### Which of the crystals of space group Imm2 that contain oxygen has the wanted minimum direct gap

Which of 9 crystals of space group Imm2 that contain oxygen has a minimum direct gap of 3.1 eV, within 0.1 eV? The minimum direct gap is calculated for one candidate at a time with r2SCAN in the unnamed plane-wave code.

The formation energy of each candidate is known from earlier calculations. The table lists it.

```
candidate,formation energy (eV/atom)
SiGeSnPbO8,-1.7434
BaSrHf2O6,-3.6405
CaHf2PbO6,-3.1844
BaSrZr2O6,-3.5852
BaHf2PbO6,-3.2037
SrHfGa2O6,-2.7068
SrHf2PbO6,-3.2040
YScAl2O6,-3.5492
NaLaZr2O6,-3.4558
```

Earlier results on crystals of space group Imm2 that contain oxygen give a trend. Where the formation energy is higher, the minimum direct gap is mostly smaller. The choice of candidate follows it.

The first calculation, for CaHf2PbO6, gives 4.0 eV. Since this exceeds the target, the search moves to a higher formation energy. SrHfGa2O6 has -2.7068 eV/atom and gives 3.8 eV. This is above the target. A candidate with a higher formation energy is needed, and SiGeSnPbO8 (-1.7434 eV/atom) is chosen. It gives 1.2 eV. Nothing was found in three runs. By the search rule and the results so far, the formation energy of the wanted crystal lies between -2.7068 eV/atom and -1.7434 eV/atom. No candidate left to try falls there. The closest was SrHfGa2O6's, 3.8 eV.